Which strain along [100] under uniaxial stress brings the uniaxial stress of Si5Ge6Sn (Cm) to 3.25 GPa, give or take 0.30 GPa? The answer comes from PBE calculations in GPAW 26.7.0. The data set covers -2.4, -1.2, +1.2 and +2.4 % and no intermediate settings.

Starting at -2.4 % gives a value of -3.42 GPa.

So far the result is too low, and more stretching needs more tensile stress. This points to -1.2 % as the next setting. It gives -1.70 GPa.

Following a straight line through the last two points, the target should be reached near +2.3 %. At +2.4 %, the closest available setting, the result is 3.14 GPa.

That result is close enough to 3.25 GPa, and the search stops after three runs.